### Which of the crystals that contain copper has the wanted net spin moment per atom

Candidates: 9 crystals that contain copper. Wanted: a net spin moment per atom of 0.099 μB, tolerance 0.009 μB. The net spin moment per atom is computed candidate by candidate with PBE in VASP. The density of states near the Fermi level of each candidate is known from earlier calculations. The table below lists them.

| candidate | structure | DOS within 0.2 eV of the Fermi level (states/eV per atom) |
|---|---|---|
| NbCu2BiO6 | R-3 | 0.664 |
| MgCuF4 | Cmmm | 0.554 |
| Rb4CuPBr3 | P-6m2 | 0.235 |
| AlCoCu2 | P4/mmm | 0.899 |
| NaCoCuS2 | P3m1 | 0.690 |
| Al2Cu3Ru3 | R-3m | 0.682 |
| CdCuSn2O6 | R3 | 0.363 |
| Cu2GeSnO6 | R3 | 0.599 |
| CdCu2O3 | I-4m2 | 0.423 |

Guide for this search: among crystals that contain copper, those with a higher density of states near the Fermi level mostly have a larger net spin moment per atom. This comes from earlier results.

The search starts with AlCoCu2, which gives 0.319 μB. The value is too high, so the search moves to a lower density of states near the Fermi level. Cu2GeSnO6 has 0.599 states/eV per atom, and its result is 0.200 μB. Linear estimate from the last two results: density of states near the Fermi level of about 0.344 states/eV per atom. Nearest remaining candidate: CdCuSn2O6, 0.363 states/eV per atom. Result: 0.100 μB. This crystal fits. The search is complete after three runs.